The runs below seek the pressure at which AlTlAs2 (P4/mmm) has a lattice parameter c of 6.8681 Å, within 0.0100 Å. All of them were carried out with r2SCAN in VASP. Runs can be carried out at 0, 1.5, 3 and 4.5 GPa and at no other settings.

At 0 GPa, the starting point, the calculation yields 7.1438 Å. The value so far was too high, and since pressure usually shortens the lattice parameters, the search moved to 1.5 GPa, which gave 7.0555 Å. From a straight line through the previous two points, the target should lie at about 4.7 GPa. The run at 4.5 GPa, the closest setting available, returns 6.8730 Å. That result lies close enough to the target of 6.8681 Å, and no further runs were needed.

The following table records each of the runs described above, kept in the order in which they were made.

| pressure (GPa) | c (Å) |
|---|---|
| 0 | 7.1438 |
| 1.5 | 7.0555 |
| 4.5 | 6.8730 |